Matching a target formation energy within crystals of space group P4/mmm that contain sulfur

Among 10 crystals of space group P4/mmm that contain sulfur, I want one whose formation energy is −0.61 eV/atom, within 0.01 eV/atom. I run rev-vdW-DF2 in VASP, one candidate after another. From previous calculations, the candidates have the following volumes per atom:

```
candidate  volume per atom (Å³)
Cd4Se3S                   22.50
Pb2SeS                    27.96
Cd2SeS                    21.81
Pb4Se3S                   28.67
Ge2SeS                    21.20
Cd3SnS4                   21.38
AlAuS2                    17.49
Hg3SnS4                   21.81
Cd4SeS3                   21.11
Pb4SeS3                   27.23
```

Among crystals of space group P4/mmm that contain sulfur, a larger volume per atom has mostly gone with a lower formation energy in earlier results. This guides my choice. Starting with Hg3SnS4: −0.23 eV/atom. That is above the target. Next is Pb2SeS, with a larger volume per atom of 27.96 Å³. Result: −0.61 eV/atom. That is the crystal sought. I needed two runs to find it.